We want the strain along [110] under uniaxial stress that brings the density of AlAs (zinc blende) to 3.537 g/cm³, to within 0.006 g/cm³. Calculations with LAK in VASP 6.6.1 are used to find it. In this workflow the setting can take the values -3, -1.5, 0, +1.5 and +3 % and nothing in between.

The first run, at 0 %, gives 3.594 g/cm³.

The next run uses +3 %. It was chosen because the value so far is too high and because stretching a crystal usually lowers its density. The result is 3.537 g/cm³. The result is within the tolerance, which ends the search.